We look for the pressure at which the minimum direct gap of SrZrAl2O6 (R32) reaches 5.666 eV, within 0.009 eV, and answer this with HSE06@PBE calculations in GPAW. We relax the crystal structures with PBEsol before these calculations. At present the workflow accepts just the settings 0, 4, 8, 12 and 16 GPa.

Our first run uses 0 GPa and returns 5.545 eV. Because the first run starts at the end of the available range and falls short of the target, the search continues only on the remaining side. Setting 8 GPa follows and yields 5.612 eV. The last two runs define a straight line that meets the target at roughly 14.4 GPa. We take 16 GPa, the nearest available setting, and obtain 5.724 eV. Drawing a straight line through the last two results, we expect the target at about 11.9 GPa. The closest setting we can use is 12 GPa, which gives 5.669 eV. That meets the tolerance, and the search for 5.666 eV ends here.